# Identification of a crystal with a specified degree of spin polarisation near the Fermi level among crystals that contain nickel

Which of 8 crystals that contain nickel has a degree of spin polarisation near the Fermi level of 98.0 %, within 3.0 %? Candidates were calculated one at a time using HISS in the unnamed plane-wave code.

For all candidates, the mean atomic mass was available beforehand, as listed below.

```
candidate           mean atomic mass (u)
CoNi (CsCl type)                    58.8
CoNiPd4Sn2 (Pmmm)                   97.6
LiNi8 (I4/mmm)                      52.9
CoNi3 (Cu3Au type)                  58.8
Fe2NiPt5 (I4/mmm)                  143.2
FeNi3 (Cu3Au type)                  58.0
NiAgO2 (R-3m)                       49.6
MnAlNi2 (Heusler)                   49.8
```

The candidates were ordered using a trend found in earlier results for crystals that contain nickel: those with a higher mean atomic mass mostly had a lower degree of spin polarisation near the Fermi level. The initial candidate, CoNi, yielded a degree of spin polarisation near the Fermi level of 66.7 %. The value was below the target. NiAgO2 followed, with a lower mean atomic mass of 49.6 u, and yielded 100.0 %. This crystal fulfilled the target, 98.0 %, and the search ended after two runs.